## Which share of Ge replaced by Si gives BaGe2 (I4_1/amd) the wanted density

Goal: a density of 5.4 g/cm³ for BaGe2 (I4_1/amd), within 0.1 g/cm³, by choice of share of Ge replaced by Si. The runs are done with PBEsol in GPAW 26.7.0. The calculations can be set up for the following settings and no others: 0, 25, 50, 75 and 100 %.

We start at 0 % and obtain 5.7 g/cm³.

The first result, taken at an end of the range, was too high. This leaves only one direction open. Running with 50 % gives 5.1 g/cm³.

The linear estimate from the last two runs is about 25 %. We use the closest setting, 25 %, and get 5.4 g/cm³.

The deviation from the target of 5.4 g/cm³ is within the tolerance, so no further runs are needed.

The following table summarizes every run in the order in which it was performed.

| share replaced (%) | density (g/cm³) |
|---|---|
| 0 | 5.7 |
| 50 | 5.1 |
| 25 | 5.4 |